Among 16 films with (11-20) faces, we look for a surface energy of 2.4 J/m², allowing 0.1 J/m². Candidates are calculated one after another with EAM in LAMMPS.

We start from the mean nearest-neighbour distance of the candidates, as found in earlier calculations.

```
candidate        crystal structure   film  mean nearest-neighbour distance (Å)
CoCu2Ag(11-20)                P3m1  7.8 Å                                2.516
NiAg(11-20)                WC type  5.5 Å                                2.525
CoNiPd(11-20)                 P3m1  6.5 Å                                2.490
Al2CuAg(11-20)                 R3m  5.8 Å                                2.630
Ni2Cu5(11-20)                 R-3m  3.8 Å                                2.494
Cu3AgPt(11-20)                 R3m  4.1 Å                                2.536
Al3Co(11-20)                  R-3m  5.6 Å                                2.504
AlCuAg(11-20)                 P3m1  7.0 Å                                2.622
NiPd(11-20)                   R-3m  6.6 Å                                2.543
CoCuPt(11-20)                 P3m1  6.6 Å                                2.513
Cu2Ag(11-20)                 P-3m1  6.7 Å                                2.541
AlCu2Ag2(11-20)                R3m  5.6 Å                                2.600
CoCu(11-20)                WC type  7.4 Å                                2.472
FeNiPt(11-20)                 P3m1  6.6 Å                                2.497
Ag3Pd(11-20)                 P-6m2  8.4 Å                                2.743
Ag(11-20)                 P6_3/mmc  7.2 Å                                2.809
```

In earlier results for films with (11-20) faces, candidates with a larger mean nearest-neighbour distance were mostly those with a lower surface energy. This informs which one we try next.

1. Our first calculation, for Ni2Cu5(11-20), yields 2.6 J/m².
2. To bring the value down, the search moves to a larger mean nearest-neighbour distance and takes Cu3AgPt(11-20) (2.536 Å), which gives 1.9 J/m².
3. By a linear estimate the target lies at a mean nearest-neighbour distance of about 2.506 Å. Al3Co(11-20) (2.504 Å) is the nearest candidate left and gives 1.9 J/m².
4. Since the value falls short, we try FeNiPt(11-20), whose mean nearest-neighbour distance is smaller at 2.497 Å. It gives 2.5 J/m².

That matches the target of 2.4 J/m², so this is the crystal sought.